The question is which of 8 cobalt-doped crystals that contain antimony comes within 0.07 % of a change in volume per atom of -0.74 %. Calculations with PBEsol in VASP 6.6.1 check one candidate at a time. Earlier calculations give the distance to the site's neighbours of each candidate:

| candidate | crystal structure | defect | mean distance to neighbours (Å) |
|---|---|---|---|
| LuNiSb | half-Heusler | Co-doped, cell of 24 atoms | 2.66 |
| RuSb2 | Pnnm | Co-doped, cell of 24 atoms | 2.58 |
| TaRuSb | half-Heusler | Co-doped, cell of 24 atoms | 2.59 |
| AuSbTe2 | R3m | Co-doped, cell of 28 atoms | 2.51 |
| PtSb2 | Pa-3 | Co-doped, cell of 24 atoms | 2.55 |
| CuAuSb2 | P-3m1 | Co-doped, cell of 36 atoms | 2.65 |
| Sc2Ni2BiSb | R3m | Co-doped, cell of 24 atoms | 2.61 |
| Rb3Au3Sb2 | R-3m | Co-doped, cell of 32 atoms | 2.51 |

The choice follows a trend seen in earlier results for cobalt-doped crystals that contain antimony. Those with a larger distance to the site's neighbours mostly have a larger change in volume per atom. The first candidate is Co-doped TaRuSb, with a change in volume per atom of -1.24 %. The result falls short of the target. We move to a larger distance to the site's neighbours and pick Co-doped CuAuSb2 (2.65 Å), which gives -0.70 %. The result matches the target of -0.74 % within the tolerance. This is the crystal the search looks for.